Among 15 crystals that contain gallium, I search for a band gap of 1.01 eV within 0.10 eV, using AM05 in SIESTA for one candidate after another. The crystal structures had been relaxed with PBEsol before these calculations.

The mean atomic mass of each candidate is already known and is listed below.

| candidate | mean atomic mass (u) |
|---|---|
| Y3Sc6GaN10 (Pm) | 37 |
| BaAlGaCl2O3 (P-62c) | 44 |
| Ga4InN5 (R-3m) | 46 |
| GaAlP2 (P3m1) | 40 |
| Nb2GaC (P6_3/mmc) | 67 |
| Al2GaAs2P (Cm) | 51 |
| YSc3GaN5 (Cm) | 36 |
| Al3Ga3AsP5 (Cm) | 43 |
| Al2Ga3InAs4N2 (Cm) | 59 |
| GaAlP2 (Cm) | 40 |
| Al2Ga3InAsN5 (P3) | 44 |
| AlGa2N3 (Cm) | 35 |
| Sc3GaPb (Pm-3m) | 82 |
| AlGaO3 (C2/m) | 29 |
| Al3Ga3As5P (Cm) | 58 |

My choice was guided by earlier results for crystals that contain gallium. In these, a higher mean atomic mass mostly comes with a smaller band gap. Starting with BaAlGaCl2O3, I obtain a band gap of 3.20 eV. Since the value is above the target, I choose Nb2GaC, whose mean atomic mass is higher at 67 u. Its result is 0.00 eV. From a straight line through the last two points, the target should lie at a mean atomic mass of about 60 u. Among the remaining crystals, Al2Ga3InAs4N2 at 59 u is closest. It gives 0.82 eV. A straight line through the last two results puts the target at a mean atomic mass of about 57 u. Of the remaining candidates, Al3Ga3As5P comes nearest (58 u), and it gives 1.40 eV. I am ending the search without a match. From the results so far and the rule that guided the search, the crystal I want should have a mean atomic mass between 58 u and 59 u, but none of the untried candidates falls in that range. The closest result was that of Al2Ga3InAs4N2, at 0.82 eV.